**Tuning the mean nearest-neighbour distance of Al4Ni3Pt (P4/mmm) by biaxial strain in the (001) plane**

For Al4Ni3Pt (P4/mmm), the biaxial strain in the (001) plane is sought at which the mean nearest-neighbour distance equals 2.5423 Å within a tolerance of 0.0005 Å. The mean nearest-neighbour distance is calculated with PBE using VASP. Calculations are available only at 0, +0.8, +1.6 and +2.4 %.

At 0 %, the starting point, the calculation gives 2.5316 Å. So far the result is too low. It is known that stretching a crystal usually moves its atoms apart. The search therefore moves to +0.8 %, and the result there is 2.5347 Å.

A linear estimate from the last two runs places the target at about +2.76 %. The run is made at +2.4 %, the nearest available setting, and gives 2.5420 Å. The result meets the target of 2.5423 Å within the tolerance, so the search stops after three runs.

The table below summarises every run described above, in the sequence in which it was performed.

\begin{tabular}{lr}
\hline
strain (\%) & mean nearest-neighbour distance (Å) \\
\hline
0 & 2.5316 \\
0.8 & 2.5347 \\
2.4 & 2.5420 \\
\hline
\end{tabular}